**Tuning the volume per atom of KMgScN2 (P-4m2) by strain along [001] under uniaxial stress**

At which strain along [001] under uniaxial stress does the volume per atom of KMgScN2 (P-4m2) come to 19.199 Å³, within 0.020 Å³? Calculations with AM05 in SIESTA are used to answer this. The available settings are limited to 0, +0.8, +1.6 and +2.4 %.

Starting at 0 %, the result is 19.075 Å³.

The last result is too low. Given that stretching a crystal usually gives it more volume, the search moves to +0.8 %. This setting yields 19.210 Å³.

With this result the target of 19.199 Å³ is met within the tolerance, after two runs in total.

An interpolation between the runs puts the exact value of 19.199 Å³ at about +0.735 %.